Among 11 crystals of four elements, we looked for one with a minimum direct gap of 2.5 eV, within 0.1 eV. The minimum direct gap was calculated with r2SCAN in the unnamed plane-wave code, candidate by candidate.

Earlier calculations gave the formation energy of each candidate. The table lists them.

```
candidate           formation energy (eV/atom)
Ba3ZrSn2O9 (P-3m1)                     -2.8612
ZnInAsTe (R3m)                         -0.4687
AlGa2InAs4 (R3m)                       -0.4600
Zr2TiGeO8 (I-4)                        -3.1730
AlGa3SbP3 (Pmm2)                       -0.4276
ZrHfPb2O6 (P4/mmm)                     -2.6900
BaTiAl2O6 (P4/mmm)                     -2.8054
Al2Ga4AsP5 (Pmm2)                      -0.5785
Sr2TiPbO6 (I4/m)                       -2.6581
YSc3InN5 (R3m)                         -1.6541
SrTi2GeO6 (P4/mmm)                     -2.7777
```

We relied on a trend seen in crystals of four elements. Where the formation energy was higher, the minimum direct gap was mostly smaller. The next candidate was picked on that basis. The first candidate was ZnInAsTe. Its minimum direct gap came out as 0.6 eV. This was too low. We picked Sr2TiPbO6, with a lower formation energy of -2.6581 eV/atom. The result was 2.2 eV. From the last two results, a straight line pointed to a formation energy near -3.0686 eV/atom. We took Zr2TiGeO8, whose formation energy was -3.1730 eV/atom. It gave 3.9 eV. The linear estimate gave a formation energy of about -2.7490 eV/atom. SrTi2GeO6, at -2.7777 eV/atom, was the nearest candidate left. Its result was 2.5 eV. That result lay within the tolerance. This was the crystal looked for, found after four runs.